The biaxial strain in the (0001) plane is adjusted until the density of GaBP2 (R3m) lies within 0.010 g/cm³ of 3.572 g/cm³. Each run uses r2SCAN as implemented in GPAW. Only the settings -2, -1, 0, +1 and +2 % are accessible in the calculations.

The first run, at 0 %, gives 3.685 g/cm³. The value obtained so far was too high. It is known that stretching a crystal usually lowers its density. The next run therefore used +1 %, on the side this points to. It gave 3.626 g/cm³. A straight line through the last two runs reaches the target at about +1.9 %. The nearest available setting is +2 %, which gives 3.567 g/cm³. This value is within the tolerance. The search ends after three runs.